### Search among crystals that contain titanium for a given effective electron mass

We search 9 crystals that contain titanium for an effective electron mass of 1.4 mₑ, within 0.1 mₑ. One candidate is calculated at a time, with LDA+U in SIESTA 5.4.2. The structures used here come from an earlier relaxation with PBEsol.

For each candidate, the minimum direct gap is known from earlier calculations. The table shows these values.

```
candidate	minimum direct gap (eV)
ZrTiO4 (I4_1md)	2.8
Ca2TiSnO6 (Pmm2)	3.4
Ti2SnPb3O9 (Pmm2)	1.9
HfTi2Pb3O9 (Pmm2)	2.7
TiSnPb2O6 (Pmm2)	1.9
TiO2 (P3_221)	3.9
BaSr2Ti3O9 (P-3m1)	2.4
Sr2HfTiO6 (I4/m)	3.0
Mg2TiSnO6 (R3)	3.3
```

The choice follows a trend seen in earlier results for crystals that contain titanium. When the minimum direct gap is larger, the effective electron mass is mostly larger too.

Candidate 1 is BaSr2Ti3O9, with a result of 0.6 mₑ. Below the target, so we move to a larger minimum direct gap. TiO2 has 3.9 eV and gives 1.4 mₑ. This is the crystal the search looked for.